**Identification of a crystal with a given formation energy among crystals that contain bromine**

The aim was to identify, among 9 crystals that contain bromine, a crystal whose formation energy equals -1.17 eV/atom to within 0.02 eV/atom. Calculations at the PBE level were run with VASP for one candidate at a time. The candidates are listed below together with their mean nearest-neighbour distance, taken from earlier calculations.

```
candidate,structure,mean nearest-neighbour distance (Å)
Rb2CdSnBr6,P4/mmm,3.03
K2Na2PBr,P4mm,3.03
NaCuBr2,P4/mmm,2.84
CsScPBr,R3m,2.93
Cs3HBr2,P-6m2,3.54
Ta4PBr,P4mm,2.73
Cs4SnPBr3,P-6m2,3.39
Cs2LiLaBr6,Fm-3m,3.05
Cs2InAuBr6,I4/mmm,2.87
```

Earlier results for crystals that contain bromine show that those with a larger mean nearest-neighbour distance mostly have a lower formation energy. This is used to guide the choice of candidates. NaCuBr2 was calculated first, yielding a formation energy of -0.84 eV/atom. A result above the target was obtained, so Rb2CdSnBr6 was selected, having a larger mean nearest-neighbour distance of 3.03 Å. The calculation gave -1.28 eV/atom. A result below the target was obtained, so CsScPBr was selected, having a smaller mean nearest-neighbour distance of 2.93 Å. The calculation gave -1.24 eV/atom. The value falls short of the target. Accordingly, Cs2InAuBr6, whose mean nearest-neighbour distance is smaller at 2.87 Å, was calculated next and yielded -1.17 eV/atom. The target of -1.17 eV/atom is thus met within the tolerance, and the search is concluded after four runs.